The goal is a shear modulus of 20 GPa, within 3 GPa, among 10 crystals of space group P3m1. We calculate candidates one by one with SevenNet-l3i5 in SevenNet. The table below lists the volume per atom of each candidate from earlier calculations.

\begin{tabular}{lr}
\hline
candidate & volume per atom (Å³) \\
\hline
Mg3Zn2CdO6 & 13.0 \\
CoNiRuSi6 & 13.6 \\
ScCuTe2 & 26.3 \\
Zr3WMo2N6 & 11.3 \\
ScZrHf3AlN2 & 16.7 \\
Hf3Nb3Al2C4 & 14.5 \\
Mg4SiSnO8 & 11.7 \\
ZrHfCN & 12.6 \\
MgHg2S3 & 25.8 \\
Al2PN & 14.7 \\
\hline
\end{tabular}

Among crystals of space group P3m1, a larger volume per atom mostly goes with a lower shear modulus, according to earlier results. This guides which candidate we try.

Our first calculation, for ZrHfCN, yields 120 GPa. We need a lower result, so we take ScCuTe2, with a larger volume per atom of 26.3 Å³. The calculation gives 17 GPa. So this crystal is the one we look for, found after two runs.